This section looks for the strain along [0001] under uniaxial stress that brings the density of states near the Fermi level of HfGaNi (P-62m) to 0.38 states/eV per atom within 0.01 states/eV per atom. Each run is an r2SCAN calculation in VASP 6.6.1. Runs can only be done at the following settings: 0, +1, +2 and +3 %.

At 0 %, our first calculation gives 0.28 states/eV per atom. The first run, at the outermost setting, gave a value that is too low. With that, the search can only move in one direction. Next comes +1 %, with a result of 0.31 states/eV per atom. Drawing a straight line through the last two results, the target lies near +3.3 %. The nearest available setting, +3 %, gives 0.38 states/eV per atom. At +3 % the value is 0.38 states/eV per atom, which is close enough to 0.38 states/eV per atom. This took three runs.